Task: find the share of Zn replaced by Cd at which MgZn2O3 (P3m1) has a mean nearest-neighbour distance of 2.055 Å ± 0.009 Å, using r2SCAN in the unnamed code. You can run the calculation at 0, 25, 50, 75 and 100 %, but at no other setting.

A first calculation at 75 % yields 2.034 Å. The result is below the target, and the direction to move is not yet known. A run at 25 % gives 1.980 Å. A straight line through the last two results points to roughly 94 %. We take 100 %, the nearest setting available, and get 2.078 Å. Neither 75 % nor 100 %, two neighbouring settings, gives a result within the tolerance, although 2.055 Å lies between their results. 75 % comes closest with 2.034 Å. The interpolated setting is about 87 %.

The table lists all runs described above in the order in which they were made.

| share replaced (%) | mean nearest-neighbour distance (Å) |
|---|---|
| 75 | 2.034 |
| 25 | 1.980 |
| 100 | 2.078 |